# Solution: tuning the minimum direct gap of PbTiO3 (P4mm) through the biaxial strain in the (100) plane

I search for the biaxial strain in the (100) plane at which the minimum direct gap of PbTiO3 (P4mm) comes to 3.79 eV, accepting a deviation of 0.01 eV. Each run is an HSE06 calculation in VASP 6.6.1. I did not relax the structures again, as this had been done beforehand with PBEsol. Runs are only possible at 0, +1.2, +2.4 and +3.6 %.

The first run, at +1.2 %, gives 3.62 eV. Since the result is too low and a single run shows no direction, I add a run at 0 %. It yields 3.52 eV. A straight line through the last two runs reaches the target at about +3.2 %. The nearest available setting is +3.6 %, which gives 3.79 eV. This is within the tolerance, so the search ends here after three runs.